### Finding the pressure at which Cs2SrV4O12 (P4/mmm) reaches a given density

Aim: find the pressure at which Cs2SrV4O12 (P4/mmm) has a density of 3.67 g/cm³ (tolerance 0.02 g/cm³). Method: PBEsol, run in Quantum ESPRESSO. Possible settings for the runs: 0, 1.5, 3 and 6 GPa only.

Began at 0 GPa and got 3.58 g/cm³. The result is too low, and pressure raises the density. Moved to 1.5 GPa accordingly, which gives 3.68 g/cm³.

This is close enough to 3.67 g/cm³, so the search ends here, after two runs. For exactly 3.67 g/cm³, interpolation between the runs gives a setting of about 1.35 GPa.